I wanted to find the biaxial strain in the (001) plane at which MnO2 (P4_2nm) has a band gap of 0.435 eV (tolerance 0.020 eV), so I ran VASP 6.6.1 with PBEsol+U at several settings. Before these calculations I had relaxed the crystal structures with r2SCAN. Runs are possible only at -1.5, 0, +1.5 and +3 %.

I started at 0 % and got 0.586 eV. The value was above the target. Since a single run doesn't show the direction, I made a second one at +1.5 %, which gave 0.448 eV. This meets the target of 0.435 eV within the tolerance, and I ended the search after two runs.